**A target volume per atom among crystals that contain aluminium**

Which of 14 crystals that contain aluminium has a volume per atom of 9.72 Å³, within 0.70 Å³? We calculated the volume per atom one candidate at a time with r2SCAN+D3(BJ) in the unnamed plane-wave code. The candidates and their known mean atomic mass are as follows.

```
candidate      structure  mean atomic mass (u)
Y3AlN4                Pm                 43.72
YScAlN3             P3m1                 33.81
Al5GaTl6Se9S3       P31m                 93.24
AlSb            wurtzite                 74.37
GaAlP2                Cm                 39.66
AlInCu2S4          P-3m1                 49.64
Al2GaInN4            I-4                 36.82
Ta2Al5Pt          P4/mmm                 86.49
AlInSe2               Cm                 74.94
AlGa2InO6             Cm                 37.72
Al2Ga2SiO8          C2/m                 26.88
Al4Se3S3            P2/m                 44.10
AlGa2BN4            Pmm2                 29.16
AlGaTe2             P3m1                 87.98
```

Among crystals that contain aluminium, a higher mean atomic mass has mostly gone with a larger volume per atom in earlier results, and this guides which candidate to try.

For AlGa2BN4, the first candidate, the volume per atom is 12.02 Å³.

The value is above the target, and the next candidate therefore has a lower mean atomic mass. For Al2Ga2SiO8, with 26.88 u, the result is 10.00 Å³.

This is within the tolerance, so the crystal sought has been found after two runs.